Adjusting pressure to reach a target minimum direct gap in AlInAsP (Pmm2)

Target for this search: a minimum direct gap of 1.34 eV for AlInAsP (Pmm2), within 0.01 eV, set by choosing the pressure. The runs are done with G0W0@LDA in ABINIT. Before these calculations, all structures were relaxed with PBE. For now, the runs are limited to the settings 0, 0.5, 1 and 1.5 GPa.

Starting at 0 GPa, the calculation gives 1.22 eV. Too low at the extreme setting means the remaining settings are all on one side. The next run uses 0.5 GPa and returns 1.28 eV. The linear estimate through the last two points is about 1.00 GPa. At 1 GPa, the nearest setting available, the result is 1.34 eV. Being within the tolerance, this result concludes the search.